Question: which of 13 crystals that contain tellurium has a density of 4.783 g/cm³, within 0.100 g/cm³? We calculate the density with SevenNet-l3i5+D3(BJ) in SevenNet, one candidate at a time. The mean atomic mass is known for all candidates. Here it is:

| candidate | structure | mean atomic mass (u) |
|---|---|---|
| Al6TeSe2S3 | Cm | 45.30 |
| Mo4Te3SeS4 | Cm | 81.15 |
| Si2Sb2Te3S3 | P1 | 77.87 |
| TeH2O4 | P2_12_12_1 | 27.66 |
| BeCd3Te2Se2 | P3m1 | 94.92 |
| Mo4TeSe6S | Pm | 84.77 |
| Zn3CdHg2Te6 | Cm | 122.94 |
| Sb2TeSe4 | C2/m | 98.14 |
| HgTe | zinc blende | 164.09 |
| BiSbTeSe2 | R3m | 123.26 |
| PbTe | zinc blende | 167.40 |
| SbAsTe2S | C2/m | 96.79 |
| AlSbTeSe2 | R3m | 86.86 |

Among crystals that contain tellurium, a higher mean atomic mass has mostly gone with a higher density in earlier results, so the search uses that. The first run, for BeCd3Te2Se2, gives 5.545 g/cm³. Too high. So next a crystal with a lower mean atomic mass: Si2Sb2Te3S3, whose mean atomic mass is 77.87 u. It gives 4.804 g/cm³. This is the crystal that was sought, with a value matching 4.783 g/cm³.